Out of 14 crystals that contain aluminium, we wanted the one whose formation energy is -1.392 eV/atom, give or take 0.050 eV/atom. Each candidate was calculated in turn with PET-OMat-S, using UPET.

Here is the mean nearest-neighbour distance of each candidate, taken from earlier calculations:

```
candidate	structure	mean nearest-neighbour distance (Å)
Zr3Al3C5	P6_3/mmc	2.149
AlCoCu	Pmmm	2.394
Ti2AlCu	P4mm	2.672
MnAlPd2	I4/mmm	2.678
Al6CuIr	P-6m2	2.518
Al4Sb3As	Cmmm	2.922
YScAlN3	Amm2	2.139
Al4In2As3P3	P3m1	2.470
Ti4Ta2CrAlC4	P-6m2	2.249
BeAl2SiP4	I-42m	2.263
TiNbAl2Cu4	P4/mmm	2.607
Li2Al2SeS3	C2	2.334
AlIn2Sb3	C222	2.768
Ti3AlB	Pm-3m	2.311
```

A helpful pattern from earlier work on crystals that contain aluminium is that those with a larger mean nearest-neighbour distance mostly have a higher formation energy. We can use that to decide which candidate to try.

I started with Al6CuIr, which gives -0.302 eV/atom.

This is more than the target, which points toward a smaller mean nearest-neighbour distance. YScAlN3, with 2.139 Å, gives -1.405 eV/atom.

That is close enough to -1.392 eV/atom, so the search stops with this crystal.